A prescribed lattice parameter a for C (diamond) and the share of C replaced by Ge required to reach it

The aim is to find the share of C replaced by Ge that brings the lattice parameter a of C (diamond) to 3.5185 Å, within 0.1000 Å. This is done by a sequence of calculations with PBE in GPAW. The settings open to calculation are restricted to 0, 12.5, 62.5, 87.5 and 100 %.

The first run, at 100 %, gives 5.7668 Å. A value that is too high was obtained in the first run, which used the end point of the range of settings. The remaining settings all lie on one side of it, and 62.5 % is taken next. It gives 4.9172 Å.

From a straight line through the two most recent results, the target is expected at about 1 %. At 0 %, the closest setting available, 3.5681 Å is obtained. The deviation from the target of 3.5185 Å is within the tolerance, so the search stops here, after three runs in all.

The complete set of runs discussed above is given in the table that follows, arranged in the order of execution.

| share replaced (%) | a (Å) |
|---|---|
| 100 | 5.7668 |
| 62.5 | 4.9172 |
| 0 | 3.5681 |